Here 10 crystals that contain cadmium are checked one at a time for a volume per atom of 13.6 Å³, to within 0.5 Å³, using PBEsol in VASP. The candidates and their known mean atomic mass are as follows.

```
candidate,structure,mean atomic mass (u)
Cd2GeSnAsP3,Pm,73.00
ZnCd2Se3,P3m1,87.85
Cd3Hg2S5,I-4m2,89.87
MgZn2CdO4,P1,41.43
Zn2CdSe2S,P1,72.20
Cd3Cu7Ag2,P-4m2,83.15
MgCdCo2O4,Pm,39.82
ScIn3Cd2O8,R-3m,53.02
Cd5HgS6,Pm,79.58
ZnCd3Se4,Amm2,89.81
```

Among crystals that contain cadmium, a higher mean atomic mass has mostly gone with a larger volume per atom in earlier results. That guides the choice here.

1. The search opens with ZnCd3Se4, whose volume per atom is 26.7 Å³.
2. The result is too high. We move to MgZn2CdO4, whose mean atomic mass is lower at 41.43 u, and get 13.5 Å³.

With 13.5 Å³, MgZn2CdO4 is close enough to 13.6 Å³. The search took two runs.